## Finding the biaxial strain in the (001) plane that gives Ta2AlGa (Pmmm) the wanted density

The question is at which biaxial strain in the (001) plane the density of Ta2AlGa (Pmmm) reaches 11.892 g/cm³, within 0.020 g/cm³. I answered it with PBEsol calculations in VASP. The settings available to me are -2.25, -1.5, -0.75 and 0 %, and nothing in between.

The first run, at 0 %, gives 11.747 g/cm³.

The current value is too low. The relevant fact here is that stretching a crystal usually lowers its density. Following it, the next setting is −0.75 %. That run gives 11.884 g/cm³. That is within the tolerance, so the search stops here.